This part of the report searches 13 crystals of space group Cm for one with a mean nearest-neighbour distance of 2.0632 Å, within 0.0300 Å, and the mean nearest-neighbour distance of each candidate is calculated in turn with MACE-MPA-0 in MACE. For each candidate, the mean atomic mass is already known, as shown in the table below.

| candidate | mean atomic mass (u) |
|---|---|
| AlGa7As7P | 67 |
| Co3Ni3As4P2 | 60 |
| Sc3AlGa2N6 | 32 |
| ZnCuO2 | 40 |
| AlGaInAs3 | 73 |
| Al2GaInSe6 | 71 |
| In3SbAsP | 95 |
| Cd4HgTe3S2 | 110 |
| TaW3Si5 | 97 |
| Sc3Al2InN6 | 32 |
| Ta3NbN5 | 78 |
| Y2HfNbO7 | 51 |
| Zn4GeSn3O12 | 44 |

The choice of candidates was guided by earlier results for crystals of space group Cm, which show that those with a higher mean atomic mass mostly have a larger mean nearest-neighbour distance as well.

The search begins with Co3Ni3As4P2, for which the calculation gives 2.2645 Å.

The result is too high, which points to a lower mean atomic mass. The next candidate is therefore ZnCuO2, with a mean atomic mass of 40 u, and it gives 1.9740 Å.

A linear estimate from the last two results places the target near a mean atomic mass of 46 u. Among the candidates left, Zn4GeSn3O12 is closest at 44 u, and its result is 1.9150 Å.

This does not fit the rule of thumb, since the result for Zn4GeSn3O12 is further from the target, which means that more than the mean atomic mass is involved, and the search continues. Since the result is too low, I chose a crystal with a higher mean atomic mass next, namely Y2HfNbO7 (51 u), and it gives 2.0809 Å.

This value is sufficiently close to the target, so this crystal is the one the search was aiming for.